**Search over biaxial strain in the (001) plane for a target band gap of GeO2 (rutile)**

Which biaxial strain in the (001) plane gives GeO2 (rutile) a band gap of 2.328 eV, to within 0.020 eV? This is determined by calculations with r2SCAN in GPAW 26.7.0. All calculations start from structures previously relaxed with PBEsol. The choice of setting is restricted to -1.2, 0, +1.2 and +2.4 %.

A first calculation at +1.2 % yields 2.101 eV. Since one run cannot show the direction, and the value is below the target, the next run is at 0 %. It yields 2.209 eV.

A straight line through the last two runs reaches the target at about -1.3 %. The nearest available setting is -1.2 %, which gives 2.338 eV. This matches the target within tolerance. Three runs in total.

All runs from the text above, in order of execution, are collected in the table below.

```json
[
  {"strain (%)": 1.2, "band gap (eV)": 2.101},
  {"strain (%)": 0, "band gap (eV)": 2.209},
  {"strain (%)": -1.2, "band gap (eV)": 2.338}
]
```